**Al2GaInP4 (R3m): transverse strain controlled by strain along [0001] under uniaxial stress**

Calculations with PBEsol, carried out in VASP 6.6.1, are used to find the strain along [0001] under uniaxial stress that brings the transverse strain of Al2GaInP4 (R3m) to -0.166 %, within 0.030 %. Runs exist for -1.5, -0.75, +0.75 and +1.5 % only.

The first run, at -0.75 %, gives 0.168 %. Given that a crystal that is stretched in one direction usually shrinks across it, and that the present result is too high, the search continues with +0.75 %. The value there is -0.162 %. The search is complete after two runs, since the result lies within the tolerance.